### Adjusting the pressure to set the lattice parameter a of Si2N2O (Cmc2_1)

We seek the pressure at which Si2N2O (Cmc2_1) has a lattice parameter a of 8.8436 Å, to within 0.0100 Å, and determine it with PBEsol calculations in VASP 6.6.1. For this question the available settings are 0, 4, 8 and 12 GPa, and the answer must be drawn from among them.

Starting at 0 GPa, we find 8.9308 Å. The value so far is too high. Since pressure usually shortens the lattice parameters, the next setting lies on the side that corrects this, and it is 8 GPa. It gives 8.7484 Å. A linear estimate from the last two runs places the target near 3.8 GPa. We take the nearest available setting, 4 GPa, and obtain 8.8469 Å. The result meets the target of 8.8436 Å within the tolerance, which ends the search after three runs.